Which of 13 crystals that contain zirconium has an effective hole mass of 0.25 mₑ, within 0.06 mₑ? The candidates were calculated one at a time with PBE in the unnamed code to answer this. The following table gathers the minimum direct gap of the candidates, taken from earlier calculations.

| candidate | structure | minimum direct gap (eV) |
|---|---|---|
| BaCaZr2O6 | Cmmm | 3.339 |
| ZrTiPb2O6 | Fm-3m | 2.523 |
| ZrHf2SnS8 | I-42m | 1.252 |
| ZrHfO4 | P4/mmm | 3.357 |
| ZrSiN2O | P2_1 | 3.252 |
| Ba3Zr2S7 | I4/mmm | 0.815 |
| BaSrZrHfO6 | P2/m | 3.555 |
| Zr3HfSe8 | P-4m2 | 0.384 |
| NaLaZr2O6 | Cm | 3.783 |
| Mg3ZrSn2O9 | P-3m1 | 1.590 |
| Zr3HfS8 | P-4m2 | 0.865 |
| SrZrAg2Se4 | Cmm2 | 1.176 |
| Zr3HfS8 | I-42m | 1.147 |

For crystals that contain zirconium, previous results indicate that the effective hole mass is mostly larger when the minimum direct gap is larger, and the search made use of this.

Starting with Zr3HfS8 (P-4m2), the calculation yields 0.39 mₑ. The value is too high, which points to a crystal with a smaller minimum direct gap, and Ba3Zr2S7, whose minimum direct gap is 0.815 eV, yields 0.82 mₑ. With Ba3Zr2S7, the value moves away from the target rather than toward it, so the minimum direct gap cannot be the whole story. The search therefore continues. Being too high, the result leads to Zr3HfSe8, a candidate with a smaller minimum direct gap of 0.384 eV. Its calculation gives 0.27 mₑ. This is the crystal the search was looking for, so no further candidates were examined.